Adjusting pressure to reach a target maximum atomic spin moment in FeNi (P4/mmm)

At which pressure does the maximum atomic spin moment of FeNi (P4/mmm) reach 2.544 μB, within 0.004 μB? We answer this with calculations using PBE in GPAW 26.7.0. For this question, the set of allowed settings is fixed: 0, 3, 6 and 9 GPa.

The first setting tried is 0 GPa, which gives 2.635 μB. The result of the first run, made at the edge of the range of settings, was above the target. This leaves settings on one side only. Of these, 3 GPa is run next, with the result 2.606 μB.

The linear estimate from the last two runs is about 9.4 GPa. At 9 GPa, the nearest available setting, the result is 2.546 μB. The result meets the target of 2.544 μB within the tolerance. The search stops here.